The aim is to find, among 13 crystals of space group R-3m, a crystal with a minimum direct gap of 0.82 eV, allowing 0.20 eV. Calculations with PBEsol in the unnamed plane-wave code are done for one candidate after another.

Earlier calculations give the formation energy of each candidate, as listed in the following table.

| candidate | formation energy (eV/atom) |
|---|---|
| RbBiO2 | -1.291 |
| Na4HgSb2 | -0.342 |
| Li5NCl2 | -1.159 |
| GaAgO2 | -1.297 |
| Pb4TeS3 | -0.502 |
| LaOF | -3.887 |
| Cs3RbI2Br2 | -1.786 |
| Pb4SeS3 | -0.555 |
| LiAlO2 | -2.794 |
| Y3AlN4 | -1.569 |
| NaCoO2 | -1.367 |
| MgCdO2 | -1.871 |
| MgSiN2 | -1.063 |

Among crystals of space group R-3m, a higher formation energy has mostly gone together with a smaller minimum direct gap in earlier results, and the search makes use of this.

Starting with LiAlO2, we obtain a minimum direct gap of 6.49 eV.

As the value is too high, the next candidate should have a higher formation energy. For Na4HgSb2, with -0.342 eV/atom, the calculation gives 0.85 eV.

The search thus ends with this crystal, which matches the target of 0.82 eV within the tolerance. In total it took two runs.